### Tuning the density of Ti2SnC (P6_3/mmc) by strain along [0001] under uniaxial stress

At which strain along [0001] under uniaxial stress does the density of Ti2SnC (P6_3/mmc) come to 6.24 g/cm³, within 0.01 g/cm³? Calculations with r2SCAN in the unnamed code are used to answer this. The available settings are limited to -2, -1, 0, +1 and +2 %.

Starting at 0 %, the result is 6.32 g/cm³. So far the result is too high. It is known that stretching a crystal usually lowers its density. This points to +1 % as the next setting, and it gives 6.28 g/cm³. The linear estimate from the last two runs is about +2.0 %. The closest setting that can be run is +2 %, and it gives 6.24 g/cm³. This run is within the tolerance. No further settings are tried.